Value of share of Te replaced by S giving a required formation energy for W3MoTe4Se4 (Pm)

The formation energy of W3MoTe4Se4 (Pm) is to reach −0.4409 eV/atom, within 0.0200 eV/atom, by choice of the share of Te replaced by S. Runs use PBE+D3(BJ) in GPAW. The available settings are limited to 0, 25, 50, 75 and 100 %.

The search starts at 50 %, with a result of −0.5561 eV/atom.

Too low, with no direction known from one run. A second run at 100 % yields −0.7873 eV/atom.

The last two runs, joined by a straight line, put the target at about 25 %. The run at 25 %, nearest available, gives −0.4453 eV/atom.

The result is within the tolerance, and the search stops.